The task is to find, among 10 crystals that contain selenium, the one with a maximum zone-centre phonon frequency without LO shift of 539.3 cm⁻¹ within 8.0 cm⁻¹. Calculations with r2SCAN in the unnamed code treat the candidates one by one.

Earlier calculations provide the bulk modulus of every candidate. The table shows these values.

| candidate | structure | bulk modulus (GPa) |
|---|---|---|
| Pb3SeS2 | P-3m1 | 55.62 |
| ScSe | rock salt | 88.47 |
| ZnAlGaSe4 | I-4 | 44.41 |
| Li2CdSiSe4 | I-4 | 36.23 |
| Mg2HgSeS2 | Cm | 55.61 |
| PbSe | rock salt | 51.54 |
| ZnSe | wurtzite | 64.96 |
| Na3PSe2S2 | Fmm2 | 24.10 |
| Zn2Hg2SeS3 | P3m1 | 62.28 |
| Mg6TeSe5 | P3m1 | 46.83 |

Among crystals that contain selenium, a higher bulk modulus mostly goes with a lower maximum zone-centre phonon frequency without LO shift, according to earlier results. The search uses this to choose candidates. The search starts with Mg6TeSe5, whose maximum zone-centre phonon frequency without LO shift comes out at 329.9 cm⁻¹. That is too low, so the next candidate has a lower bulk modulus: Na3PSe2S2, with a bulk modulus of 24.10 GPa. It gives 544.9 cm⁻¹. This crystal meets the target of 539.3 cm⁻¹, so no further candidate follows.